Which of 12 crystals that contain phosphorus has a minimum direct gap of 1.01 eV, to within 0.05 eV? The minimum direct gap is obtained candidate by candidate from HSE06@PBE calculations in GPAW. All structures had been relaxed with PBEsol prior to the calculations reported here.

Already known for all candidates is the mean atomic mass, shown in the table below.

```
candidate    structure  mean atomic mass (u)
Ca6SbPN2        P4/mmm                 42.12
AlGa7As5P3          Pm                 61.41
Sr6GaP5       P6_3/mcm                 62.53
Al3Ga2P5          Imm2                 37.53
InBSbP            P3m1                 69.59
In5SbP4            I-4                 81.98
Al2In3As2P3         Cm                 64.12
AlGa2InP4        I-42m                 50.64
Al2Ga4AsP5          Cm                 46.89
Ga4AsP3          P-43m                 55.84
Al2Ga3InP6          R3                 46.98
Al3AsP2           Imm2                 36.30
```

The choice of candidates rests on a trend seen in earlier results for crystals that contain phosphorus, where a higher mean atomic mass mostly comes with a smaller minimum direct gap. Calculated first, Ca6SbPN2 has a minimum direct gap of 1.56 eV. As the result exceeds the target, the next candidate has a higher mean atomic mass. This is Ga4AsP3, at 55.84 u, which gives 1.90 eV. With Ga4AsP3, the result moves away from the target, which shows that the mean atomic mass is not all that counts. The search is continued. A result above the target calls for a crystal with a higher mean atomic mass. The next candidate, InBSbP (69.59 u), gives 1.17 eV. The value lies above the target. The search therefore moves to In5SbP4, with a higher mean atomic mass of 81.98 u, and obtains 1.02 eV. This crystal is therefore the one sought, and the search ends.